## Matching a target refractive index at 589 nm with excitons within crystals that contain oxygen

Which of 9 crystals that contain oxygen has a refractive index at 589 nm with excitons of 2.131 within 0.009? The refractive index at 589 nm with excitons is calculated with HSE06+BSE in VASP, one candidate at a time. All crystal structures were relaxed beforehand with r2SCAN. Each candidate's mean atomic mass, already known, is listed in the table.

```
candidate         structure  mean atomic mass (u)
Mg2TiSnO6                R3                  31.1
SrWO4                I4_1/a                  55.9
BaZrO3     cubic perovskite                  55.3
Ta2O5                  C2/m                  63.1
ScBO3                  R-3c                  20.8
AlPO4                   I-4                  20.3
SnO2                   Pbcn                  50.2
MgGeO3                  R-3                  29.0
CaMoO4               I4_1/a                  33.3
```

Among crystals that contain oxygen, a higher mean atomic mass has mostly gone with a higher refractive index at 589 nm with excitons in earlier results. The choice is guided by this. We start with ScBO3, whose refractive index at 589 nm with excitons comes out as 1.982. Too low. The next candidate has a higher mean atomic mass: CaMoO4, at 33.3 u, gives 2.071. This is too low, so a crystal with a higher mean atomic mass follows: SnO2 (50.2 u), which gives 2.135. The search therefore ends here, with this crystal as the one sought.